Which thickness of a film with (11-20) faces gives Al2AsP (R3m) the required band gap

The task is to find the thickness of a film with (11-20) faces at which the band gap of Al2AsP (R3m) reaches 0.818 eV, within 0.010 eV. LDA calculations in SIESTA provide the answer. A prior PBEsol relaxation fixes the structures used here. The available runs cover 5.9, 9.9, 13.8 and 17.8 Å and no settings in between.

The first run, at 17.8 Å, gives 0.918 eV. The search opens at the extreme end of the range, and the result there is too high. That leaves settings on one side only. We run 13.8 Å next and obtain 0.824 eV. This lies within the tolerance around the target of 0.818 eV, so the search stops after two runs.